**Dependence of the mean nearest-neighbour distance of Ta (bcc) on pressure**

Calculations with MACE-MPA-0 in MACE were used to establish at which pressure the mean nearest-neighbour distance of Ta (bcc) comes to 2.8540 Å, with a tolerance of 0.0010 Å. The runs are restricted to the settings 0, 1.5, 3 and 4.5 GPa.

The search was started at 0 GPa, where a value of 2.8740 Å was obtained.
As the result is too high and pressure usually brings the atoms closer together, the search was moved accordingly. With 1.5 GPa, 2.8671 Å was obtained.
From a straight line through the last two points, the target is expected at approximately 4.3 GPa, so the nearest available setting, 4.5 GPa, was used next, giving 2.8545 Å.
This lies within the tolerance, and the search was completed.

The runs are summarised below in chronological order.

```
pressure (GPa)  mean nearest-neighbour distance (Å)
0                                            2.8740
1.5                                          2.8671
4.5                                          2.8545
```